For SrO (rock salt), the pressure was sought at which the minimum direct gap equalled 3.355 eV to within 0.010 eV. The runs used PBE in SIESTA 5.4.2. Runs were possible only at the following settings: 0, 5, 10 and 20 GPa.

The first run, at 0 GPa, gave 3.417 eV. A value that was too high came from the first run, which had used the setting at the end of the range. The search therefore continued with 10 GPa on the only side left, and this run gave 3.276 eV. The last two runs, joined by a straight line, pointed to about 4.4 GPa. At 5 GPa, the closest available setting, the result was 3.349 eV. This met the tolerance, and no further runs were needed. In total, three runs were made.